## The pressure at which SnTe (rock salt) reaches a chosen density

We look for the pressure that brings the density of SnTe (rock salt) to 5.88 g/cm³, allowing a deviation of 0.07 g/cm³. Each run uses PBE in the unnamed code. Calculations can only be carried out at the following settings: -2, -1, 0, 15, 30, 75 and 100 GPa.

Starting at 30 GPa, we obtain 8.79 g/cm³. The value so far is too high. Since pressure raises the density, the next setting to try is -1 GPa, which gives 6.05 g/cm³. From a straight line through the two latest points, the target should be near -2.9 GPa. At -2 GPa, the nearest possible setting, we get 5.88 g/cm³. This meets the target of 5.88 g/cm³ within the tolerance, and the search ends.

The table below lists every run described above, in the order in which it was made.

\begin{tabular}{lr}
\hline
pressure (GPa) & density (g/cm³) \\
\hline
30 & 8.79 \\
-1 & 6.05 \\
-2 & 5.88 \\
\hline
\end{tabular}